Which share of Nb replaced by V gives YNb6Sn6 (P6/mmm) a mean nearest-neighbour distance of 2.85 Å? The tolerance is 0.01 Å. Runs with PBE in VASP settle this. Each run must use one of the settings 0, 16.7, 66.7, 83.3 and 100 %.

Run one is at 83.3 %. It gives 2.82 Å. The value is too low. One run gives no direction. The second run, at 16.7 %, yields 2.91 Å. The last two runs define a straight line. It meets the target at about 61 %. At 66.7 %, the nearest setting, the value is 2.85 Å. This lies within the tolerance, and the search ends.